The 11 candidates are crystals that contain phosphorus, and the aim is a volume per atom of 18.3 Å³ within 0.3 Å³. Calculations use r2SCAN in VASP 6.6.1, one candidate per run. The candidates, with their known mean atomic mass:

```json
[
  {"candidate": "MgZn2As2P4", "structure": "P-42m", "mean atomic mass (u)": 47.65},
  {"candidate": "ScNbP2", "structure": "Pmc2_1", "mean atomic mass (u)": 49.95},
  {"candidate": "MgSnP", "structure": "P4/nmm", "mean atomic mass (u)": 58.00},
  {"candidate": "Al3Ga2P4N", "structure": "Imm2", "mean atomic mass (u)": 35.83},
  {"candidate": "Cs2PO3F", "structure": "Pnma", "mean atomic mass (u)": 51.97},
  {"candidate": "CuAg3P4Se4", "structure": "Pm", "mean atomic mass (u)": 68.91},
  {"candidate": "AlCdPS", "structure": "R3m", "mean atomic mass (u)": 50.61},
  {"candidate": "Ga2In4As5P", "structure": "Cm", "mean atomic mass (u)": 83.69},
  {"candidate": "Lu2BeP2S", "structure": "P-6m2", "mean atomic mass (u)": 75.49},
  {"candidate": "In4AsP3", "structure": "Pm", "mean atomic mass (u)": 78.39},
  {"candidate": "Ga2InAsP2", "structure": "P3m1", "mean atomic mass (u)": 65.19}
]
```

Previous results for crystals that contain phosphorus indicate that a higher mean atomic mass mostly comes with a larger volume per atom. Candidates were chosen with this in mind. Ga2In4As5P is calculated first. Its volume per atom comes out as 26.0 Å³. Above target, so the next candidate has a lower mean atomic mass: MgZn2As2P4 at 47.65 u, giving 21.0 Å³. The result is too high, so a crystal with a lower mean atomic mass is taken next: Al3Ga2P4N, with 35.83 u. It gives 18.1 Å³. This crystal is the one sought, and the search ends.